## Search over pressure for a prescribed lattice parameter c of MgZn3O4 (Pm)

To identify the pressure giving a lattice parameter c of 5.652 Å (tolerance 0.005 Å) for MgZn3O4 (Pm), we performed PBE calculations in Quantum ESPRESSO at several settings. Runs are available at 0, 2, 4, 6 and 8 GPa and at no other settings.

We began at 8 GPa, which yields 5.574 Å.
The current value is too low. As pressure usually shortens the lattice parameters, the appropriate next setting is 4 GPa, and this yields 5.622 Å.
A straight line through the last two runs reaches the target at about 1.5 GPa. The nearest available setting is 2 GPa, which gives 5.649 Å.
As this falls within the tolerance, the search stops, having taken three runs in total.